Crystals of space group Immm with a prescribed density of states near the Fermi level

Problem: which of 8 crystals of space group Immm has a density of states near the Fermi level of 0.46 states/eV per atom, within 0.01 states/eV per atom? The density of states near the Fermi level is calculated with WC in Quantum ESPRESSO, one candidate at a time. The structures used here are those relaxed with PBE. The candidates, with their known mean atomic mass:

| candidate | mean atomic mass (u) |
|---|---|
| TiTaSi2 | 71 |
| Al2Sn | 58 |
| TaNb2C3 | 67 |
| Fe2MoB4 | 36 |
| Ta3Mo2C5 | 79 |
| Ta2CrN3 | 76 |
| Ta2NbC3 | 82 |
| Nb2CrN3 | 47 |

Earlier results for crystals of space group Immm show that those with a higher mean atomic mass mostly have a lower density of states near the Fermi level. This guides the choice of the next candidate.

Nb2CrN3 is calculated first and gives 0.54 states/eV per atom.

The value is above the target. The next candidate, TaNb2C3, has a higher mean atomic mass of 67 u and yields 0.34 states/eV per atom.

The linear estimate from the last two results is a mean atomic mass of about 55 u. The closest remaining candidate is Al2Sn, at 58 u, which gives 0.45 states/eV per atom.

This is the crystal that was looked for. The search took three runs.